Selecting a crystal from the elemental crystals by its Fermi velocity

Calculations with SIESTA at the PW91 level were carried out candidate by candidate to find which of 11 elemental crystals has a Fermi velocity of 15.7 ×10⁵ m/s within 0.5 ×10⁵ m/s.

Table entries below give the volume per atom of each candidate as known from earlier calculations.

```
candidate	structure	volume per atom (Å³)
Rh	hcp	14.2
Co	fcc	10.9
Ru	hcp	13.8
W	fcc	16.6
Co	P6_3/mmc	10.9
Ag	hcp	18.1
Sb	Pm-3m	30.9
Bi	Pm-3m	35.4
Pd	fcc	15.3
Si	I4_1/amd	15.7
Nb	bcc	18.1
```

For elemental crystals, earlier results indicate that the Fermi velocity is mostly higher where the volume per atom is larger. We use this to guide the choice.

We began with Bi, whose Fermi velocity comes out as 16.7 ×10⁵ m/s. As the result is too high, Sb was taken next because of its smaller volume per atom, 30.9 Å³, and it gives 15.6 ×10⁵ m/s. Since this lies within the tolerance, this crystal is the one that was looked for, and two runs were needed in all.